Aim: find the biaxial strain in the (10-10) plane at which MgZn2O3 (P3m1) has a density of 4.859 g/cm³, within 0.010 g/cm³. The runs use rigid-ion Morse in LAMMPS. We can run at -4.5, -3, -1.5 and 0 % and at no other settings.

The first run, at -3 %, gives 4.891 g/cm³.

0 % was chosen next because stretching a crystal usually lowers its density and the last value was too high. It comes out at 4.774 g/cm³.

By a linear estimate the target sits at about -2.2 %, so the next run is at the nearest available setting, -1.5 %. Result: 4.831 g/cm³.

No setting hits the target. -3 % and -1.5 % are neighbours and 4.859 g/cm³ lies between their results, but neither is within the tolerance. Closest is -1.5 % at 4.831 g/cm³. A straight line between the two reaches 4.859 g/cm³ at about -2.2 %.

The runs above are tabulated here in the sequence they were done.

```
strain (%),density (g/cm³)
-3,4.891
0,4.774
-1.5,4.831
```